Here we search 10 crystals of two elements for a degree of spin polarisation near the Fermi level of 9.1 %, allowing 2.0 %. The calculations use TM in VASP and treat one candidate at a time. Before these calculations, the structures were relaxed with a different method, PBEsol. We already know the mean atomic mass of each crystal, and the table gives these values.

| candidate | mean atomic mass (u) |
|---|---|
| FePb (P6/mmm) | 131.52 |
| Fe3Ni (C2/m) | 56.56 |
| CrB2 (P6/mmm) | 24.54 |
| Mn3Ge (Cu3Au type) | 59.36 |
| FeGe (P6/mmm) | 64.24 |
| FeSi (P6/mmm) | 41.97 |
| Co3Mo (P6_3/mmc) | 68.19 |
| FeSn (P6/mmm) | 87.28 |
| CoNi (P4/mmm) | 58.81 |
| Fe3Sn (P6_3/mmc) | 71.56 |

Among crystals of two elements, a higher mean atomic mass has mostly gone together with a lower degree of spin polarisation near the Fermi level in earlier results. This helps us decide which candidate to try next.

We begin with FeSn, which gives 12.8 %.

This is too high, so we turn to a crystal with a higher mean atomic mass: FePb, whose mean atomic mass is 131.52 u. It gives 10.3 %.

With this, the target of 9.1 % is met, and the search among the crystals ends.